At which biaxial strain in the (010) plane does the mean nearest-neighbour distance of YScTa2O8 (P2) reach 1.963 Å, within 0.001 Å? We answer this with r2SCAN calculations in VASP 6.6.1. The available settings are -0.75, 0, +0.75 and +1.5 %. No other settings can be run.

The search begins at 0 %, which gives 1.968 Å. The current result is too high. It is known that stretching a crystal usually moves its atoms apart. This points to −0.75 %, which gives 1.963 Å. The target is met within the tolerance, and the search is complete.